At which biaxial strain in the (001) plane does GaAlN2 (Cm) have a density of 4.57 g/cm³? A deviation of up to 0.01 g/cm³ is accepted. The search uses PBE calculations run in VASP. The set of accessible settings is limited to -2, -1, 0, +1 and +2 %.

A first run at 0 % gives 4.63 g/cm³. The current value is too high. It is known that stretching a crystal usually lowers its density. The next setting is chosen on that basis. The run uses +2 %. It gives 4.51 g/cm³. A linear estimate from the last two runs gives about +1.0 %. The closest setting available is +1 %. The run there gives 4.57 g/cm³. With 4.57 g/cm³, the run at +1 % matches the target of 4.57 g/cm³. No further runs are needed.